For Sn3TeSe2 (P-3m1), the biaxial strain in the (0001) plane giving a mean nearest-neighbour distance of 3.014 Å within 0.001 Å is sought by calculation (PBEsol, VASP). Runs can be set up at -1.5, -0.75, 0, +0.75 and +1.5 %. Intermediate settings are not possible.

Starting at 0 %, the result is 3.008 Å.

The value is too low. Stretching a crystal usually moves its atoms apart, so the search moves to +0.75 %, which gives 3.014 Å. The target was 3.014 Å, and this result is within tolerance. Done.